Using r2SCAN+rVV10 in VASP, we look for the strain along [11-20] under uniaxial stress that brings the volume per atom of CdH2O2 (P-3m1) to 9.85 Å³, within 0.01 Å³. Any answer must be taken from the settings that can actually be run, which are 0, +1.5, +3 and +4.5 %.

We start at 0 %, which gives 9.71 Å³. So far the result is too low, and we know that stretching a crystal usually gives it more volume. That points to +3 % as the next setting. It gives 9.80 Å³. The linear estimate based on the last two results is about +4.7 %, so the next run is at +4.5 %, the nearest available setting. It gives 9.85 Å³. The result lies within the tolerance, which ends the search after three runs.

Summary of runs, earliest first:

| strain (%) | volume per atom (Å³) |
|---|---|
| 0 | 9.71 |
| 3 | 9.80 |
| 4.5 | 9.85 |